Search over strain along [001] under uniaxial stress for a target uniaxial stress in InAs (zinc blende)

For InAs (zinc blende), the strain along [001] under uniaxial stress was sought at which the uniaxial stress equals 0.5 GPa to within 0.1 GPa, using UPET with PET-OMAD-S. Of all conceivable settings, runs are possible only at -2, -1, +1 and +2 %.

An initial calculation at +2 % resulted in 0.9 GPa. It is known that more stretching needs more tensile stress. Because the current value is too high, −1 % was chosen next, and it yielded −0.4 GPa. Joining the last two results by a straight line puts the target at roughly +1.1 %. At +1 %, the nearest available setting, the result was 0.5 GPa. The required value of 0.5 GPa is reproduced within the tolerance. No further settings were tried.

The sequence of runs is reproduced in the table that follows.

```
strain (%)  uniaxial stress (GPa)
2                             0.9
−1                           −0.4
1                             0.5
```